### The effective hole mass of WMoTe2Se2 (P3m1) as a function of biaxial strain in the (0001) plane

At which biaxial strain in the (0001) plane does the effective hole mass of WMoTe2Se2 (P3m1) reach 0.86 mₑ, within 0.01 mₑ? This is answered here by calculations with r2SCAN in VASP. Before these calculations, all structures were relaxed with PBE+D3(BJ). For reference, the available settings are 0, +0.75, +1.5 and +2.25 %, and no others.

We begin at 0 %, which gives 0.97 mₑ. A value above the target at the outermost setting leaves settings on one side only. The next, +0.75 %, yields 0.91 mₑ. The last two points define a straight line that meets the target at about +1.38 %. At +1.5 %, the closest available setting, the value is 0.86 mₑ. With this, the target of 0.86 mₑ is reached within the tolerance, and no further runs are needed.

The table below lists every run described above, in the order in which they were made.

```
strain (%)  hole mass (mₑ)
0                     0.97
0.75                  0.91
1.5                   0.86
```